Which thickness of a film with (10-10) faces gives MgSe (wurtzite) the band gap we want?

Here the task is to tune the thickness of a film with (10-10) faces until the band gap of MgSe (wurtzite) is 3.20 eV, within 0.01 eV. The runs are done with r2SCAN+D3(BJ) in VASP 6.6.1. The crystal structures had been relaxed with PBEsol before these calculations. Keep in mind that runs exist for 7.3, 11, 14.6 and 18.3 Å only.

Starting at 14.6 Å, we obtain 3.23 eV.

This value is above the target. With only one point, the direction is not yet clear, so we try 18.3 Å next and get 3.20 eV. That is close enough to the target of 3.20 eV, and we stop after two runs.